The question here is simple: which biaxial strain in the (0001) plane gives ZrN (NiAs type) an in-plane stress of 7.665 GPa, to within 2.000 GPa? We answer it step by step with PET-MAD-S 1.6 calculations in UPET 0.3.1. Runs are possible at -3, -1.5, +1.5 and +3 %, and at no other settings in between or beyond these.

Starting at +3 %, we obtain 13.542 GPa. At the moment the value is too high. It helps to recall that more stretching needs more tensile stress. Following this, we choose +1.5 %, and the result is 7.360 GPa. This is near enough to 7.665 GPa, so we stop after two runs. If we interpolate between runs, the value would be exactly 7.665 GPa at roughly +1.57 %.